### Screening crystals with the cubic perovskite structure by bulk modulus

Which of these 8 crystals with the cubic perovskite structure has a bulk modulus of 189 GPa, within 6 GPa? I calculate the bulk modulus one candidate at a time, with PBEsol in the unnamed plane-wave code. The volume per atom of every candidate is already known from earlier calculations. I list them here.

\begin{tabular}{lr}
\hline
candidate & volume per atom (Å³) \\
\hline
RbMnF3 & 15.06 \\
CsPbF3 & 22.32 \\
PbTiO3 & 12.04 \\
SrZrO3 & 14.09 \\
CsSnI3 & 46.08 \\
CsSrF3 & 21.26 \\
SrVO3 & 11.06 \\
KNiF3 & 12.81 \\
\hline
\end{tabular}

I rely on a trend seen in earlier results for crystals with the cubic perovskite structure: a larger volume per atom usually means a lower bulk modulus.

Starting with SrVO3: 200 GPa. Too high. Moving to a larger volume per atom, the next choice is KNiF3 (12.81 Å³), which yields 85 GPa. Below target. The next choice is PbTiO3, with a smaller volume per atom of 12.04 Å³, giving 190 GPa. So this is the one, and I stop here.